### Density of states near the Fermi level as the selection criterion among crystals that contain germanium

The target was a density of states near the Fermi level of 0.166 states/eV per atom, within 0.008 states/eV per atom, among 9 crystals that contain germanium. Calculations used PBE in CP2K, one candidate at a time. Before these calculations, the structures were relaxed with rev-vdW-DF2. The candidates and their known mean atomic masses are listed below.

```
candidate          mean atomic mass (u)
Ga2GeTe4 (R-3m)                     103
HfSi3Ge2C2 (P3m1)                    54
Si2GeC2 (Imm2)                       31
SnGeSiC (R3m)                        58
ZnSiGe2O5 (P3m1)                     35
GePb2C3 (P3m1)                       87
GeSn2C3 (P3m1)                       58
Si4Ge4PbC (R3m)                      62
Mn3GeO4 (Cm)                         38
```

Earlier results for crystals that contain germanium showed that those with a higher mean atomic mass mostly had a higher density of states near the Fermi level. This trend guided the choice of candidates. First, Ga2GeTe4 was calculated. Its density of states near the Fermi level came out as 0.391 states/eV per atom. The result lay above the target. The next candidate, Mn3GeO4, had a lower mean atomic mass (38 u) and gave 0.366 states/eV per atom. Above target, so the search moved to a lower mean atomic mass: Si2GeC2 (31 u) gave 0.168 states/eV per atom. With this result inside the tolerance, the crystal was identified and no further candidates were examined. The search used three runs.